The goal is the strain along [001] under uniaxial stress at which InH2F (P4/mmm) has a mean nearest-neighbour distance of 1.9389 Å, to within 0.0006 Å. Each run uses LDA in SIESTA. The choice of setting is limited to -1.5, -0.75, 0, +0.75 and +1.5 %.

We start at −1.5 % and get 1.9307 Å. So far the result is too low. We know that stretching a crystal usually moves its atoms apart. That points to 0 %, which gives 1.9369 Å. Assuming a straight line through the last two runs, the target falls at about +0.48 %. The nearest setting, +0.75 %, gives 1.9401 Å. The search ends without a match. The target, 1.9389 Å, lies between the results for 0 % and +0.75 %, and both miss the tolerance. Closest: +0.75 %, giving 1.9401 Å. Linear interpolation puts the target near +0.47 %.